## Re3B (Cmcm): locating a target volume per atom as a function of strain along [100] under uniaxial stress

This search addresses the strain along [100] under uniaxial stress at which Re3B (Cmcm) attains a volume per atom of 12.27 Å³ (tolerance 0.01 Å³), using the unnamed plane-wave code at the r2SCAN level. Runs could be performed at -1, 0, +1 and +2 % only.

The first run, at +1 %, gives 12.36 Å³. The value obtained so far was too high. Since stretching a crystal usually gives it more volume, the search was moved to -1 %, where 12.27 Å³ was obtained. This result is within the tolerance, so the search was concluded.